# Screen of crystals of two elements by mean nearest-neighbour distance

For 12 crystals of two elements, the question is which one has a mean nearest-neighbour distance of 3.591 Å, give or take 0.050 Å. The mean nearest-neighbour distance of each candidate is calculated in turn with r2SCAN in VASP 6.6.1.

Known values of mean atomic mass for all candidates are listed here.

\begin{tabular}{lrr}
\hline
candidate & structure & mean atomic mass (u) \\
\hline
TaSi & P6\_3/mmc & 104.52 \\
VO2 & P2\_1/c & 27.65 \\
CdS & zinc blende & 72.23 \\
Cu3Pt & C2/m & 96.43 \\
TiO2 & P4\_2/mnm & 26.62 \\
YbMg2 & P6\_3/mmc & 73.89 \\
V2W & cubic Laves & 95.24 \\
TiO2 & P3\_121 & 26.62 \\
BaB6 & Pm-3m & 28.88 \\
TiO & rock salt & 31.93 \\
PtIr & R-3m & 193.65 \\
La3Tl & Cu3Au type & 155.28 \\
\hline
\end{tabular}

Earlier results for crystals of two elements show that those with a higher mean atomic mass mostly have a larger mean nearest-neighbour distance. This guides the choice of candidates.

For CdS, the first candidate, the result is 2.548 Å. The result falls short of the target. Moving to a higher mean atomic mass, the next candidate is La3Tl (155.28 u), which gives 3.584 Å. The search ends here, since this crystal meets the target of 3.591 Å.